For TiCd (P4/nmm) I look for the thickness of a film with (100) faces that brings the mean nearest-neighbour distance to 2.745 Å, give or take 0.001 Å, using PBEsol in Quantum ESPRESSO 7.5. I can only run the calculations at 4.3, 5.7, 7.2 and 8.6 Å.

First run at 8.6 Å: 2.759 Å. The first run already sat at an end of the available settings and gave a value that is too high. Only one direction is left to try. I took 7.2 Å, which gives 2.748 Å.

The step went the right way but fell short. At 4.3 Å, further on, I get 2.708 Å. The results at 4.3 Å and 7.2 Å bracket the target. I try 5.7 Å, in between, and get 2.745 Å. That is within the tolerance, so I stop here after four runs.